Searching crystals of three elements for a target mean nearest-neighbour distance

The aim is to find, among 10 crystals of three elements, one with a mean nearest-neighbour distance of 1.970 Å, within a tolerance of 0.050 Å. The calculations use rVV10 in the unnamed plane-wave code and are done one candidate at a time.

Before the search, we already know the mean atomic mass of each candidate, as listed below.

```
candidate             mean atomic mass (u)
Si2TeS3 (Cm)                         46.66
MoSn3Se8 (P-6m2)                     90.32
As2Te2Se (R-3m)                      96.80
SnPb5O6 (Pm)                        104.23
H8C16O3 (P2_12_12_1)                  9.19
Se3C4N5 (P-1)                        29.58
C8NCl4 (P-1)                         19.38
AlSiTe3 (P-31m)                      87.57
WMoTe4 (P2_1/m)                     131.70
GeSnO4 (Cmmm)                        42.56
```

We rely on a trend seen in earlier results for crystals of three elements. Those with a higher mean atomic mass mostly have a larger mean nearest-neighbour distance.

1. First we calculate WMoTe4, which gives 2.786 Å.
2. The value is too high, which points to a lower mean atomic mass. The next choice, AlSiTe3 at 87.57 u, yields 2.570 Å.
3. Since the result exceeds the target, the next choice is Si2TeS3, whose mean atomic mass of 46.66 u is lower. It yields 2.225 Å.
4. A straight line through the last two results puts the target at a mean atomic mass of about 16.42 u. Of the remaining candidates, C8NCl4 comes nearest (19.38 u), and it gives 1.467 Å.
5. Drawing a straight line through the last two results, we expect the target near a mean atomic mass of 37.48 u. GeSnO4, with 42.56 u, is the nearest remaining candidate and gives 1.959 Å.

That matches the target of 1.970 Å, so this crystal is the one sought.